Which of 15 crystals of space group Fm-3m that contain oxygen has a shear modulus of 74 GPa, within 2 GPa? To find out, the shear modulus is calculated with PBEsol in Quantum ESPRESSO for one candidate at a time.

The following table gives the formation energy for each candidate. All values come from earlier calculations.

```
candidate,formation energy (eV/atom)
BaCaNb2O6,-2.89
Ca2MgSO6,-2.31
BaCaSn2O6,-2.23
Ba2ZrSnO6,-2.88
Ca6GeO8,-2.83
Ba2NaClO6,-1.38
Ba2TiPbO6,-2.50
Sr6SnPbO2,-1.56
Sr6GeO8,-2.61
Ba2TiSnO6,-2.77
TiSnPb2O6,-1.89
Sr2TaGaO6,-2.87
BaSrNb2O6,-2.96
Ba2MgSO6,-2.18
Na6AgAuO2,-0.69
```

To guide the choice, we rely on earlier results for crystals of space group Fm-3m that contain oxygen: in these, a higher formation energy is mostly found together with a lower shear modulus.

Starting with Sr2TaGaO6, we obtain a shear modulus of 99 GPa.

This is too high, so the next candidate should have a higher formation energy. We take BaCaSn2O6, with a formation energy of -2.23 eV/atom, and obtain 94 GPa.

Since the value is too high, we choose Sr6SnPbO2, which has a higher formation energy of -1.56 eV/atom. The calculation yields 39 GPa.

A linear estimate based on the last two points places the target at a formation energy of roughly -1.99 eV/atom. We therefore calculate TiSnPb2O6, whose formation energy of -1.89 eV/atom is closest, and obtain 50 GPa.

This is too low, so the next candidate should have a lower formation energy. We take Ba2MgSO6, with a formation energy of -2.18 eV/atom, and obtain 74 GPa.

Since the result falls within the tolerance, the search ends with this crystal.